## Screening of crystals that contain aluminium for a chosen minimum direct gap

The aim is to identify, among 13 crystals that contain aluminium, one with a minimum direct gap of 3.5 eV (within 0.1 eV), calculating candidates one after another with r2SCAN in VASP.

From earlier calculations, the mean nearest-neighbour distance is already known for every candidate. These values are collected below.

```json
[
  {"candidate": "Al7Sb2As2P3 (R3m)", "mean nearest-neighbour distance (Å)": 2.4373},
  {"candidate": "AlO (I4/mmm)", "mean nearest-neighbour distance (Å)": 1.9159},
  {"candidate": "La2ScAlS6 (P4/mmm)", "mean nearest-neighbour distance (Å)": 2.5398},
  {"candidate": "Sc2AlBiO6 (P-6m2)", "mean nearest-neighbour distance (Å)": 2.0385},
  {"candidate": "Al2InAsP2 (P3m1)", "mean nearest-neighbour distance (Å)": 2.4204},
  {"candidate": "Y2Sc5AlN8 (C222)", "mean nearest-neighbour distance (Å)": 2.2352},
  {"candidate": "Al2B3P2N3 (Cm)", "mean nearest-neighbour distance (Å)": 1.7141},
  {"candidate": "YTaNbAlO8 (P2)", "mean nearest-neighbour distance (Å)": 1.9294},
  {"candidate": "La2Al3BiO9 (P-3m1)", "mean nearest-neighbour distance (Å)": 2.0410},
  {"candidate": "AlGaSbAs (I2_12_12_1)", "mean nearest-neighbour distance (Å)": 2.5172},
  {"candidate": "Al2BAsP2 (Imm2)", "mean nearest-neighbour distance (Å)": 2.1371},
  {"candidate": "Al2InAsP2 (Cm)", "mean nearest-neighbour distance (Å)": 2.4080},
  {"candidate": "Al2GaInN4 (P3m1)", "mean nearest-neighbour distance (Å)": 1.9297}
]
```

For crystals that contain aluminium, earlier results indicate that the minimum direct gap is mostly smaller where the mean nearest-neighbour distance is larger. This relation was used to choose candidates.

First in line is AlGaSbAs, yielding 1.1 eV.

Since the value falls short, a candidate with a smaller mean nearest-neighbour distance comes next. That is AlO (1.9159 Å), which gives 3.6 eV.

This matches 3.5 eV within the tolerance, and the search ends with this crystal.